## Finding the pressure that gives AgAuPd2 (C2/m) a target density

This section searches for the pressure at which AgAuPd2 (C2/m) has a density of 13.5 g/cm³, within 0.1 g/cm³. The runs use PBE in the unnamed plane-wave code. No values are stored for settings other than 0, 5, 10 and 15 GPa.

The search opens with a run at 0 GPa, which gives 13.0 g/cm³.

The value so far is too low. Since pressure raises the density, the next run uses 10 GPa, which gives 13.8 g/cm³.

Following a straight line through the last two points, the target should be reached near 6.2 GPa. At 5 GPa, the closest available setting, the result is 13.5 g/cm³.

This is within the tolerance, so the search ends here.